### Search of crystals of two elements for a given minimum direct gap

Among 10 crystals of two elements, one with a minimum direct gap of 4.00 eV, within 0.20 eV, is sought. Candidates are calculated one at a time with WC in Elk 10.4.9. All calculations use structures relaxed earlier with r2SCAN.

Known mean atomic mass of the candidates:

| candidate | mean atomic mass (u) |
|---|---|
| Cs3As (Fm-3m) | 118.4 |
| ZrO2 (P4_2/nmc) | 41.1 |
| SnC (zinc blende) | 65.4 |
| SnTe (P6_3/mmc) | 123.2 |
| NaI (rock salt) | 74.9 |
| SbO2 (C2/c) | 51.3 |
| SnO2 (P4_2/nmc) | 50.2 |
| NaBr (rock salt) | 51.4 |
| NaF (rock salt) | 21.0 |
| NaCl (rock salt) | 29.2 |

Earlier results for crystals of two elements show that a higher mean atomic mass mostly goes with a smaller minimum direct gap. This guides the choice among the candidates.

Starting with NaI gives 3.55 eV.

Too low, hence a lower mean atomic mass. SnC, at 65.4 u, gives 0.69 eV.

SnC moved the result away from the target, so the mean atomic mass is not the only factor. The search continues. Since the value is too low, the search moves to a lower mean atomic mass: NaF (21.0 u), giving 6.43 eV.

By a straight line through the last two results, the target lies at a mean atomic mass of about 39.8 u. ZrO2 (41.1 u) is nearest and yields 4.12 eV.

This crystal meets the target 4.00 eV within the tolerance and ends the search after four runs.